Here the task is to find the biaxial strain in the (001) plane that brings the in-plane stress of Si3GeSn2N8 (C2) to -6.4 GPa, with a tolerance of 0.6 GPa. The runs are done with PET-OMat-S in UPET. I can only run the calculation at -1.6, -0.8, +0.8 and +1.6 %, so I will restrict the search to these settings.

I begin at -0.8 %, which gives -3.2 GPa.

So far the result is too high, and I know that more stretching needs more tensile stress. That points me to -1.6 %. It gives -6.6 GPa.

That meets the target -6.4 GPa within the tolerance, and I stop.